Which biaxial strain in the (001) plane gives Ca2SeSO6 (Pmn2_1) the wanted minimum direct gap

At what biaxial strain in the (001) plane does the minimum direct gap of Ca2SeSO6 (Pmn2_1) reach 5.93 eV, within 0.01 eV? Calculations with HSE06@PBE in GPAW answer the question. Before these calculations, the structures had already been relaxed with PBE. Runs were possible at a fixed set of values, namely 0, +1.2, +2.4 and +3.6 %.

At 0 %, the first calculation yields 5.95 eV. The first run sat at one end of the range of settings, and its result came out too high. That leaves settings on one side only. The next run, at +1.2 %, gives 5.93 eV. This result is close enough to the target of 5.93 eV. The search is over after two runs.